Which of 13 crystals that contain tellurium has a minimum direct gap of 1.568 eV, within 0.090 eV, is determined by calculating the minimum direct gap of one candidate at a time with r2SCAN+D3(BJ) in GPAW. Structural relaxation preceded the calculations and was carried out with PBEsol. For each candidate, the mean atomic mass is known in advance. The values are as follows.

| candidate | structure | mean atomic mass (u) |
|---|---|---|
| In2Te5 | I4/m | 123.95 |
| CdTe | wurtzite | 120.00 |
| ZnCdTeSe | P3m1 | 96.09 |
| MgZnTe2 | P-4m2 | 86.22 |
| Li2TeO4 | Cmcm | 29.35 |
| HgZnTe2 | P3m1 | 130.29 |
| Li4TeO5 | P-1 | 23.54 |
| Zn2Be2Te3S | Cm | 70.46 |
| NaLiTe2 | P6_3/mmc | 71.28 |
| Na2Li2TeO | R-3m | 33.91 |
| B2Te5 | I4/m | 94.23 |
| CuBiTe2 | Pnma | 131.93 |
| TeSe | P1 | 103.29 |

Within crystals that contain tellurium, earlier results associate a higher mean atomic mass mostly with a smaller minimum direct gap, which guides the choice.

The first calculation, for NaLiTe2, gives 0.427 eV. Since the value falls short of the target, the search moves to a lower mean atomic mass and takes Li2TeO4 (29.35 u). Its result is 2.728 eV. As the result lies above the target, Zn2Be2Te3S is chosen next for its higher mean atomic mass of 70.46 u. It yields 1.753 eV. With a target of 1.568 eV, the search yields no match after three runs. The results and the guiding rule indicate a mean atomic mass between 70.46 u and 71.28 u for the wanted crystal, but the untried candidates all lie outside this interval. The result nearest to it was that of Zn2Be2Te3S, 1.753 eV.